The question addressed here is at which biaxial strain in the (001) plane the strain normal to the plane of Ta3VO10 (Pm) comes to 1.1 % within 0.2 %. Calculations with PBEsol in Quantum ESPRESSO provide the answer. Runs can be carried out at -3, -1.5, +1.5 and +3 %, and at no other setting.

The search begins at +1.5 %, where the result is -1.3 %. Physical reasoning fixes the next step. The present value is too low, and a crystal that is stretched in a plane usually gets thinner across it, so the search continues with -3 %, giving 2.5 %.

By a linear estimate through the last two points, the target lies at about -1.3 %. The next run therefore uses -1.5 % and gives 1.2 %. The result therefore matches the target of 1.1 % within the tolerance, and no further runs are needed.